Tuning of Si2Ge2SnC (Imm2) toward a target density by means of the biaxial strain in the (001) plane

Runs at different values of the biaxial strain in the (001) plane were performed with PET-OMat-S in UPET in order to bring the density of Si2Ge2SnC (Imm2) to 4.55 g/cm³, within 0.01 g/cm³. Runs can be carried out at -1.2, 0, +1.2 and +2.4 % and at no other settings.

Starting at 0 %, the calculation yields 4.68 g/cm³. The last value was found to be too high. This points to the side of +2.4 %, because stretching a crystal usually lowers its density, and a value of 4.55 g/cm³ was obtained with that setting. This is within the tolerance of the target, 4.55 g/cm³, and the search was ended after two runs.